We look for the strain along [010] under uniaxial stress that brings the volume per atom of NiPtSi2 (Pmc2_1) to 13.66 Å³. A deviation of 0.01 Å³ is allowed. The method is PBE, in VASP 6.6.1. We can run the calculation at -2, -1, 0, +1 and +2 % only.

Start at 0 %. The result is 13.76 Å³. At this point the value is too high. The next setting follows from a known fact: stretching a crystal usually gives it more volume. So we take -1 %. This gives 13.71 Å³. From the last two runs, a straight line puts the target at about -2.0 %. The nearest setting is -2 %. There we get 13.67 Å³. The result is close enough to 13.66 Å³. The search ends after three runs.